Out of 12 crystals that contain iridium, we wanted the one whose maximum zone-centre phonon frequency without LO shift is 756 cm⁻¹, give or take 20 cm⁻¹. Each candidate was calculated in turn with SevenNet-0, using SevenNet 0.13.0. What we did know from the start is the mean atomic mass of each crystal:

| candidate | mean atomic mass (u) |
|---|---|
| TiIr3O8 (P2/m) | 63 |
| TaAlCoIr (P4mm) | 115 |
| Ni3IrSi2 (P-3m1) | 71 |
| IrMoO5 (Amm2) | 53 |
| PtIrSiGe (Pm) | 122 |
| Al8NiCuIr2 (C222) | 60 |
| Al2CoIr (P4/mmm) | 76 |
| Ni3Ir (Pmm2) | 92 |
| NiCu2Ir (Cm) | 95 |
| InAgIr4O8 (F-43m) | 80 |
| NbVIr2O8 (Pmmm) | 55 |
| Ni2PtIrSi4 (Pm) | 77 |

The choice is guided by earlier results for crystals that contain iridium: in those, a higher mean atomic mass mostly came with a lower maximum zone-centre phonon frequency without LO shift.

Starting with TiIr3O8, the calculated maximum zone-centre phonon frequency without LO shift is 707 cm⁻¹.

This is less than the target, which points toward a lower mean atomic mass. NbVIr2O8, with 55 u, gives 695 cm⁻¹.

The result for NbVIr2O8 moved away from the target, against the rule of thumb, so the mean atomic mass is not all that counts. The search goes on. Since the value falls short, the next candidate is IrMoO5, whose mean atomic mass of 53 u is lower. The result is 750 cm⁻¹.

This crystal is the answer, since its result is within the tolerance of the target.